Which of 11 crystals of space group P3m1 that contain sulfur has an effective hole mass of 0.539 mₑ within 0.020 mₑ? To answer this, the effective hole mass was calculated candidate by candidate using PBEsol+D3 in SIESTA. For each candidate, the minimum direct gap is available from earlier calculations and is given in the following table.

| candidate | minimum direct gap (eV) |
|---|---|
| SnSeS | 0.9 |
| MgCd2S3 | 1.7 |
| MgCd3Se2S2 | 1.1 |
| Al4Te2SeS | 1.1 |
| Zn4TeS3 | 0.4 |
| Al2CS | 2.2 |
| Ga2In2Se3S | 0.4 |
| GaIn3Se3S | 0.3 |
| MgZnCdS3 | 1.9 |
| NaLiS2 | 1.1 |
| Mg4TeS3 | 1.4 |

Within crystals of space group P3m1 that contain sulfur, earlier results link a larger minimum direct gap to a larger effective hole mass in most cases. The candidates were chosen on this basis.

The first candidate is Mg4TeS3, with an effective hole mass of 0.459 mₑ. The result is too low. The next candidate, MgCd2S3, has a larger minimum direct gap (1.7 eV) and gives 0.412 mₑ. The result for MgCd2S3 moved away from the target, contrary to the rule of thumb, so the minimum direct gap alone does not determine the outcome. The search was continued. To raise the result, a candidate with a larger minimum direct gap was selected: MgZnCdS3, with 1.9 eV. It gives 0.480 mₑ. From a straight line through the previous two results, the target corresponds to a minimum direct gap of about 2.1 eV. Al2CS, at 2.2 eV, is nearest among those left. Its result is 0.522 mₑ. With this result within the tolerance, the search is complete. It required four runs.